We want to find, among 9 films that contain aluminium, one whose ionisation energy is 5.54 eV to within 0.03 eV. Each candidate is calculated in turn with PBE+D3(BJ) in GPAW. Before these calculations, all structures were relaxed with LDA. For each candidate, the band gap is known from earlier work, and the table below summarises it.

```json
[
  {"candidate": "Al4As3P(10-10)", "crystal structure": "–", "film": "14 Å, P at the surface", "band gap (eV)": 1.6},
  {"candidate": "Al4SbAs3(10-10)", "crystal structure": "–", "film": "14 Å, Sb at the surface", "band gap (eV)": 0.7},
  {"candidate": "Al4As3N(10-10)", "crystal structure": "–", "film": "14 Å, N at the surface", "band gap (eV)": 1.0},
  {"candidate": "AlInAsP(11-20)", "crystal structure": "R3m", "film": "8.1 Å", "band gap (eV)": 1.3},
  {"candidate": "GaAlP2(11-20)", "crystal structure": "P3m1", "film": "9.6 Å", "band gap (eV)": 1.7},
  {"candidate": "AlIn2As2P(010)", "crystal structure": "Cm", "film": "6.2 Å", "band gap (eV)": 0.5},
  {"candidate": "AlN(10-10)", "crystal structure": "wurtzite", "film": "21.4 Å", "band gap (eV)": 2.8},
  {"candidate": "Al2InAs3(100)", "crystal structure": "I-4m2", "film": "8.2 Å", "band gap (eV)": 1.0},
  {"candidate": "AlAs(10-10)", "crystal structure": "–", "film": "14 Å, As at the surface", "band gap (eV)": 1.5}
]
```

Since earlier results for films that contain aluminium show that those with a larger band gap mostly have a higher ionisation energy, we let the band gap guide which candidate comes next. The search begins with AlIn2As2P(010), at 5.16 eV. Below target. The next choice is Al4As3N(10-10), with a larger band gap of 1.0 eV. Its result is 4.71 eV. For Al4As3N(10-10) the result went away from the target despite its band gap, a reminder that the rule of thumb is only rough. The search continues. Because the result is too low, we choose AlN(10-10) next, whose band gap of 2.8 eV is larger. Its value is 5.59 eV. Because the result is too high, we choose GaAlP2(11-20) next, whose band gap of 1.7 eV is smaller. Its value is 5.54 eV. This crystal meets the tolerance, and the search closes after four runs.